# Finding a crystal with a wanted band gap among crystals of four elements

Which of 13 crystals of four elements has a band gap of 0.854 eV, within 0.100 eV? To find out, I calculated the band gap of the candidates one at a time with HSE06 in VASP 6.6.1. The mean atomic mass is already known for every candidate and is listed below:

```
candidate    structure  mean atomic mass (u)
Ga3CuAs2Te2      P-4m2                  84.7
CuSiAsS            R3m                  49.7
ScTaPb2O6        Fm-3m                  73.6
Lu3Si5N9O         Pbcm                  44.9
RhIr3Sb4Se4         R3                 123.5
AlCd2AuTe4       I-42m                 119.9
Ca2ScTaO6        Fm-3m                  40.2
ZnCdSi2As4         I-4                  66.7
AlGaCu2Se4      P222_1                  67.5
TiCu2HgS4        I-42m                  63.0
SnPbTeSe            Pc                 133.1
CoAg2SiTe4         I-4                 101.6
CaAu2SiS4         I222                  73.8
```

The search was guided by a trend seen in earlier results for crystals of four elements, namely that a higher mean atomic mass mostly comes with a smaller band gap.

1. For TiCu2HgS4, the first candidate, the result was 1.303 eV.
2. As the value was too high, I moved to ScTaPb2O6, whose mean atomic mass of 73.6 u is higher. It gave 3.668 eV.
3. This went against the rule of thumb: with ScTaPb2O6, the value moved further from the target. Evidently the mean atomic mass is not the only factor, and I continued. As the value was too high, I moved to SnPbTeSe, whose mean atomic mass of 133.1 u is higher. It gave 0.774 eV.

This is the crystal I was looking for, so the search ends here.